**A crystal with the target elastic constant C33 among crystals of four elements**

This entry records a search among 13 crystals of four elements for an elastic constant C33 of 189 GPa, within 20 GPa. I run SevenNet-l3i5 in SevenNet for one candidate at a time. Below is the volume per atom of each candidate, taken from earlier calculations.

```
candidate            volume per atom (Å³)
HfNbCrN3 (P3m1)                    10.475
La2ZnSiO6 (P4/mmm)                 11.534
HfTiCN (P3m1)                      11.206
Ti2VCN2 (P3m1)                      9.420
ZnCd2HgTe4 (P3m1)                  34.867
AlGaIn2O4 (P-3m1)                  12.773
Al4SbAs2P (R3m)                    24.385
YScAl2O6 (P-3m1)                   11.314
Ba2SrTi3O9 (P-3m1)                 12.850
TiCo2RuSi8 (P4/mmm)                14.357
CaTaNO2 (P4/mmm)                   13.083
Li2NbBiS6 (R3)                     20.881
TiZnSeC (R3m)                      19.078
```

I rely on a trend seen in earlier results for crystals of four elements: those with a larger volume per atom mostly have a lower elastic constant C33.

The first candidate is Li2NbBiS6, and its elastic constant C33 comes out as 43 GPa. Too low, so I move to a smaller volume per atom and pick TiCo2RuSi8 (14.357 Å³). The result is 200 GPa. I stop at TiCo2RuSi8, which gives 200 GPa, close enough to 189 GPa. I needed two runs.